Among 8 crystals that contain titanium, the search is for one with a minimum direct gap of 2.5 eV within 0.1 eV, using r2SCAN calculations in the unnamed plane-wave code, one candidate at a time.

From earlier calculations, the mean nearest-neighbour distances of the candidates are as follows.

```
candidate   structure  mean nearest-neighbour distance (Å)
ZrTiO4           P2/c                                 1.95
NaTi2BiO6        P4mm                                 1.95
Ca2TiSnO6        Pmm2                                 2.02
TiSiO4          I-4m2                                 1.79
ZrTiCo2Sb2      P-4m2                                 2.57
TiSiO4           P2_1                                 1.65
HfTi2Pb3O9       Cmmm                                 2.09
SrCaTi2O6        Pmm2                                 2.02
```

For crystals that contain titanium, earlier results point to a link: a larger mean nearest-neighbour distance usually comes with a smaller minimum direct gap. The search uses this as a guide. A first calculation, for Ca2TiSnO6, yields a minimum direct gap of 3.7 eV. Too high. Next comes ZrTiCo2Sb2, whose mean nearest-neighbour distance is larger, at 2.57 Å, and its result is 1.3 eV. The value lies below the target, so the search turns to a smaller mean nearest-neighbour distance and takes HfTi2Pb3O9, at 2.09 Å. This gives 2.5 eV. With this result, the crystal sought has been found.